## Finding the share of Pt replaced by Ni that gives AgPt (WC type) a chosen distance to the site's neighbours

The aim is to find the share of Pt replaced by Ni at which AgPt (WC type) has a distance to the site's neighbours of 2.8004 Å, to within 0.0020 Å. Each trial setting is calculated with EAM using LAMMPS. Runs are available at 0, 5.56, 8.33 and 12.5 % and at no other settings.

We begin at 12.5 % and obtain 2.7660 Å. With the starting setting at the edge of what is available and its result below the target, the search can only proceed in one direction. It moves to 5.56 %, where the calculation returns 2.7736 Å. The last step went the right way but not far enough, so the next run is at 0 %, further on. It gives 2.7994 Å. That is within the tolerance, and the search stops here, after three runs in total.